Films that contain scandium: search by electron affinity

We search 8 films that contain scandium for an electron affinity of 2.6 eV within 0.1 eV, running PBE in SIESTA 5.4.2 for one candidate after another. Structure relaxation was done earlier, with LDA.

Earlier calculations give the following values of band gap for the candidates.

| candidate | crystal structure | film | band gap (eV) |
|---|---|---|---|
| Sc2InN3(100) | C2/m | 9.5 Å | 0.18 |
| ScAlN2(11-20) | P-6m2 | 7.0 Å | 1.26 |
| Cs2NaScF6(110) | Fm-3m | 6.1 Å | 6.32 |
| Sc2AlIn3N6(010) | C2/m | 14.3 Å | 0.66 |
| ScInN2(110) | P4/mmm | 11.3 Å | 0.22 |
| ScZnAlO4(11-20) | R3m | 4.8 Å | 3.12 |
| ScAlO3(11-20) | R3c | 7.5 Å | 3.82 |
| ScInCdO4(11-20) | R3m | 3.4 Å | 2.14 |

In earlier results for films that contain scandium, the electron affinity is mostly smaller where the band gap is larger. The search relies on this within these crystals.

The search begins with ScInCdO4(11-20), whose electron affinity is 3.6 eV. That is too high, so a crystal with a larger band gap comes next: ScAlO3(11-20), with a band gap of 3.82 eV. It gives 2.6 eV. This crystal matches the target of 2.6 eV, and the search ends after two runs.